Among 11 crystals of space group Cm, which reaches a shear modulus of 24.86 GPa to within 0.60 GPa? Calculations with LAMMPS at the Stillinger-Weber level, one crystal at a time, decide it.

Earlier calculations give the volume per atom of each candidate:

```
candidate	volume per atom (Å³)
Zn3Cd3Te5Se	29.93
Zn5CdTeSeS4	22.64
Zn2Cd3HgTe6	31.96
ZnCd3TeSe2S	27.11
Hg4Te3Se	32.25
Zn2CdTe2Se	28.05
Cd7HgSe8	27.74
Cd7HgTe8	33.94
Cd7HgS8	24.87
Cd5HgTe5S	32.27
Zn3Cd5Te2Se2S4	25.72
```

Following earlier results for crystals of space group Cm, in which a larger volume per atom mostly came with a lower shear modulus, the choice is made accordingly. First up is Cd5HgTe5S: 20.97 GPa. Since the value is too low, we pick Zn3Cd3Te5Se with its smaller volume per atom (29.93 Å³) and obtain 23.03 GPa. A linear estimate from the last two results points to a volume per atom near 27.85 Å³, so we take Cd7HgSe8 (27.74 Å³), the nearest remaining, and get 29.52 GPa. A straight line through the last two results puts the target at a volume per atom of about 29.31 Å³. Closest among those left is Zn2CdTe2Se (28.05 Å³), which gives 25.19 GPa. The result is within tolerance, so this is the crystal sought, and the search ends after four runs.